Finding the pressure that gives KScSn2O6 (Amm2) the desired minimum direct gap

The aim here is to find the pressure at which the minimum direct gap of KScSn2O6 (Amm2) reaches 3.6 eV within 0.1 eV, using PBEsol calculations in GPAW. Runs are available at 0, 4, 8 and 16 GPa and at no other settings, which means the setting in question can only be one of these.

The search begins at 0 GPa, where the result is 2.2 eV.

The first run sat at one end of the available settings, and its value came out too low. That left settings on one side only, so the search moved to 8 GPa, which gave 2.9 eV.

A linear estimate from the last two results places the target near 16.0 GPa. The closest setting available is 16 GPa, where the value is 3.6 eV.

The result is within the tolerance of the target, which concludes the search.